Goal: find the strain along [001] under uniaxial stress that brings the transverse strain of TaNb2N3 (P2_1/m) to 0.8 %, give or take 0.1 %. Method: PET-OMat-S, code: UPET. The setup allows runs at -2, -1, +1 and +2 % and at nothing in between.

The first run, at +1 %, gives -0.4 %. Our last value was too low, and since a crystal that is stretched in one direction usually shrinks across it, we know where to look next. The run at -2 % gives 0.8 %. The result lies within the tolerance, and we stop the search at this point.